Question: at which biaxial strain in the (11-20) plane does the volume per atom of LiFe3Co3Ge4 (R3m) reach 12.78 Å³, within 0.01 Å³? Answered by calculations with PBE in VASP. Only the settings -0.5, 0, +0.5 and +1 % are available for calculation.

First run, at -0.5 %: 12.52 Å³. It is known that stretching a crystal usually gives it more volume. With the value too low, the search moves to 0 %, which gives 12.60 Å³. Estimate (straight line, last two runs): +1.12 %. Available setting closest to it: +1 %, with 12.77 Å³. The target is 12.78 Å³, and this result is within the tolerance. Total: three runs.